Finding the biaxial strain in the (0001) plane that gives LiOsO3 (R-3c) a chosen strain normal to the plane

This search concerns LiOsO3 (R-3c). We want its strain normal to the plane to come to −1.7 %, within 0.2 %, by choosing the biaxial strain in the (0001) plane. Each setting is calculated with PET-OMAD-S in UPET. Settings in between cannot be run. The allowed settings are -1.5, -0.75, +0.75 and +1.5 %.

A first run at −1.5 % gives 1.9 %.

The last result was too high. The next step follows from the fact that a crystal that is stretched in a plane usually gets thinner across it. We therefore try +0.75 %. The run gives −0.9 %.

By a straight line through the last two points, the target lies at about +1.39 %. We run at +1.5 %, the nearest setting. This gives −1.7 %.

This value is close enough to the target. No further runs are needed.

The table below lists all runs described above, in the order in which they were made.

```
strain (%)  normal strain (%)
−1.5                      1.9
0.75                     −0.9
1.5                      −1.7
```